I want to find which of 9 crystals of three elements has a band gap of 10.255 eV, within 0.200 eV. I calculate the band gap for one candidate at a time with GLLB-SC in GPAW. The crystal structures had been relaxed with PBE+D3(BJ) before these calculations. Known beforehand for all candidates: the mean atomic mass, as follows.

```
candidate	mean atomic mass (u)
Zn2PI (R3m)	72.2
W2TeSe3 (P-6m2)	122.0
Mo4SeS7 (Pm)	57.3
Zr2HfSe6 (R-3)	92.8
SbAsS3 (Pmn2_1)	58.6
ZrHfF8 (P2)	42.2
Mo2TeSe3 (Cm)	92.7
Mo2SeS3 (P3m1)	61.2
YScCl6 (R3)	43.3
```

From what I have seen before for crystals of three elements, the band gap tends to fall as the mean atomic mass rises. I pick candidates on that basis.

First run: Mo2SeS3, with a band gap of 1.113 eV.

That falls short, so I went to a lower mean atomic mass with ZrHfF8 (42.2 u): 10.245 eV.

This is within tolerance, so the search ends here after two runs.